**Exercise: screening crystals that contain barium for a target elastic constant C13**

There are 11 candidates, all of them crystals that contain barium. We want one with an elastic constant C13 of 13.95 GPa, accurate to 3.00 GPa. The calculations use SevenNet-0, run in SevenNet. We already know the formation energy for every candidate from earlier calculations. They are collected in the following table.

| candidate | structure | formation energy (eV/atom) |
|---|---|---|
| BaSr2Hf3O9 | P4/mmm | -3.41 |
| Ba4MgCdSn2 | R-3m | -0.49 |
| Ba2ScTaO6 | P4/mmm | -3.18 |
| BaZrNi2Sb2 | R3m | -0.71 |
| BaTaSbO6 | P312 | -2.48 |
| Ba3Zr2HfO9 | P4/mmm | -3.32 |
| Ba2Hf3PbO9 | P4/mmm | -3.14 |
| Ba2TaSbO6 | P4/mmm | -2.51 |
| Ba2SnPbO6 | P4/mmm | -1.97 |
| Ba3Na2Sr3 | R3m | 0.01 |
| BaCaScNbO6 | R3 | -3.09 |

We can use a trend found in earlier results for crystals that contain barium. In these crystals, the elastic constant C13 is mostly lower where the formation energy is higher. That guides our choice.

First we take Ba3Zr2HfO9. Its elastic constant C13 is 87.11 GPa.

This is too high. So we choose a crystal with a higher formation energy: Ba3Na2Sr3, with 0.01 eV/atom. It gives 13.03 GPa.

The value matches the target within the tolerance. This crystal is the one sought, found after two runs.